## Setting the volume per atom of MoSi2 (I4/mmm) by adjusting the biaxial strain in the plane normal to [001]

The target is a volume per atom of 12.94 Å³ for MoSi2 (I4/mmm), with a tolerance of 0.04 Å³, and the setting to be varied is the biaxial strain in the plane normal to [001]. The calculations are done with PBE in the unnamed plane-wave code. For this question, the available settings are -3.6, -3.17, -2.44, 0, +0.6, +1.48, +2.18 and +2.86 %. Runs at any setting in between cannot be made.

The first calculation, at 0 %, gives 13.58 Å³. Stretching a crystal usually gives it more volume, as is known from physics. With the current value too high, this fixes the side on which the next setting lies, and -2.44 % was therefore run. Its result was 13.06 Å³. The last two runs define a straight line that crosses the target at about -3.00 %. Of the available settings, -3.17 % is closest, and it yields 12.91 Å³. This result lies close enough to the target, so no further runs are needed.